# Search among crystals that contain nitrogen for a set density

We search 15 crystals that contain nitrogen for a density of 2.676 g/cm³, allowing 0.400 g/cm³. The density of each candidate is computed separately with LAK in VASP. The following table gives the known mean atomic mass for all candidates.

| candidate | structure | mean atomic mass (u) |
|---|---|---|
| HfNbCr2N2 | P4mm | 67.23 |
| Ti4BN3 | Pm-3m | 30.54 |
| MgGeN2 | I-42d | 31.24 |
| KSeCN | Pbcm | 36.02 |
| YSc2N3 | C2/m | 36.81 |
| Al3PN2 | P3m1 | 23.32 |
| InAsN2 | P-4m2 | 54.44 |
| Hf4CN3 | Pm-3m | 96.00 |
| AlGa2BN4 | Pm | 29.16 |
| TaNb2CN2 | P3m1 | 67.80 |
| Zr3TiN4 | R-3m | 47.20 |
| VWCN | R3m | 65.20 |
| SrCa2SbN | P4/mmm | 60.71 |
| TaWMoN3 | R3 | 83.79 |
| Y2ScInN4 | I-4m2 | 49.20 |

Candidates are chosen using a trend seen in earlier results for crystals that contain nitrogen. Those with a higher mean atomic mass mostly show a higher density. The first result, for YSc2N3, is 4.775 g/cm³. Since the value is above the target, we turn to Al3PN2, with a lower mean atomic mass of 23.32 u. It returns 2.883 g/cm³. The result is close enough to 2.676 g/cm³, and this crystal completes the search.